Search for a target effective electron mass among crystals that contain yttrium

Calculations with PBE in Quantum ESPRESSO 7.5, carried out for one candidate at a time, are used to find which of 15 crystals that contain yttrium has an effective electron mass of 0.33 mₑ within 0.05 mₑ. The geometries used here come from an earlier relaxation with PBEsol.

Each candidate's band gap has been determined in earlier calculations. The values are as follows.

```
candidate         band gap (eV)
Y2ScAlO6 (R3)              4.78
YAlN2 (Pm)                 1.04
YNbO4 (Cmmm)               2.37
Y3Sc2InN6 (P2/m)           0.57
YScAlInO6 (R3)             3.51
Y2O3 (Ia-3)                4.28
Y2GaBN4 (P3m1)             0.80
LaYAl2O6 (I-42m)           3.72
LaYTaNbO8 (P2)             3.57
NaYF4 (R-3m)               6.93
LuYAl2O6 (R32)             5.42
LaYO3 (P2_1/m)             4.05
LuYAl2O6 (I-42m)           3.88
Y2SiGeO7 (Cm)              4.62
Y2GaN3 (I4/mmm)            0.70
```

The choice of candidates rests on a trend seen in earlier results for crystals that contain yttrium, where a larger band gap mostly comes with a larger effective electron mass.

Calculated first, YScAlInO6 has an effective electron mass of 0.46 mₑ.

The value lies above the target. The search therefore moves to YAlN2, with a smaller band gap of 1.04 eV, and obtains 0.36 mₑ.

With its result inside the tolerance, this crystal is the one sought, and no further candidates are examined.